Using LDA in VASP 6.6.1, we searched for the biaxial strain in the (001) plane at which AlCuAgPt (Pmmm) has a volume per atom of 13.95 Å³, within 0.02 Å³. Only -1, 0, +1 and +2 % are available as settings for the runs.

We started at 0 %. This gives 13.86 Å³. It is known that stretching a crystal usually gives it more volume. The result so far was too low, so the next setting was +2 %. This gave 14.07 Å³. A straight line through the last two runs points to about +0.9 %. The run at +1 %, the nearest setting, gives 13.96 Å³. The target was 13.95 Å³, and this result is within the tolerance. The search ended after three runs.

The following table gives every run, in the order in which it was carried out.

| strain (%) | volume per atom (Å³) |
|---|---|
| 0 | 13.86 |
| 2 | 14.07 |
| 1 | 13.96 |